Calculations with PBEsol in GPAW are used to find out which strain along [001] under uniaxial stress brings the uniaxial stress of Ga2HgSe4 (I-4) to −0.20 GPa, to within 0.04 GPa. Only a fixed set of settings is available for the runs, namely -1.5, -0.75, +0.75 and +1.5 %.

At −1.5 %, the first calculation gives −0.42 GPa.

Because more stretching needs more tensile stress, and the value at this point is too low, it makes sense to move to +0.75 %. This run gave 0.23 GPa.

A linear estimate from the last two runs gives about −0.74 %. The next run is therefore made at −0.75 %, the nearest available setting, and gives −0.22 GPa.

This result is close enough to the target of −0.20 GPa, and the search stops after three runs.

All of these runs are collected in the following table, in the order they were carried out.

| strain (%) | uniaxial stress (GPa) |
|---|---|
| −1.5 | −0.42 |
| 0.75 | 0.23 |
| −0.75 | −0.22 |